## Tuning the uniaxial stress of GaInSbAs (Pmm2) through the strain along [100] under uniaxial stress

At which strain along [100] under uniaxial stress does the uniaxial stress of GaInSbAs (Pmm2) reach −0.720 GPa, within 0.200 GPa? We answer this with calculations using PBE in VASP. Settings in between cannot be run. The allowed settings are -2.4, -1.2, +1.2 and +2.4 %.

The first run is at +1.2 %. It gives 0.789 GPa. The last result was too high. The next step follows from the fact that more stretching needs more tensile stress. We therefore try −2.4 %. The run gives −1.742 GPa. By a straight line through the last two points, the target lies at about −0.9 %. We run at −1.2 %, the nearest setting. This gives −0.842 GPa. This value is close enough to the target. No further runs are needed.